The search covers 11 films with (001) faces and looks for an ionisation energy of 4.8 eV ± 0.1 eV. Each candidate gets its own HSE06 calculation in VASP. All structures were relaxed with PBEsol before these calculations. Earlier calculations supply the band gaps listed here for all candidates.

```
candidate     crystal structure                               film  band gap (eV)
SiGe2Br(001)                  –  10 Å, H-capped, Br at the surface          1.417
PdPtTe4(001)             P2_1/c                              6.6 Å          0.554
PbS(001)              rock salt                             14.8 Å          1.239
KCl(001)              rock salt                             18.7 Å          6.258
PtSnS(001)                P2_13                             12.2 Å          0.366
ScN(001)              rock salt                             18.0 Å          0.863
PbSe(001)                     –             9 Å, Pb at the surface          1.338
CaO(001)                      –            14 Å, Ca at the surface          3.971
InS(001)                   Pnnm                              5.9 Å          1.288
GeSnO4(001)              P2_1/c                              7.4 Å          2.235
YbH2(001)                  Pnma                              9.8 Å          3.772
```

In films with (001) faces, a larger band gap usually comes with a higher ionisation energy, according to earlier results. The search relies on this.

1. The first candidate is YbH2(001), with an ionisation energy of 5.0 eV.
2. The result exceeds the target. We move to a smaller band gap and pick GeSnO4(001) (2.235 eV), which gives 8.5 eV.
3. The rule of thumb fails for GeSnO4(001), whose result lies further from the target. Other factors than the band gap matter too. Since the value is too high, we choose PtSnS(001), whose band gap is smaller at 0.366 eV. Its result is 4.8 eV.

This is the crystal sought. The search takes three runs in all.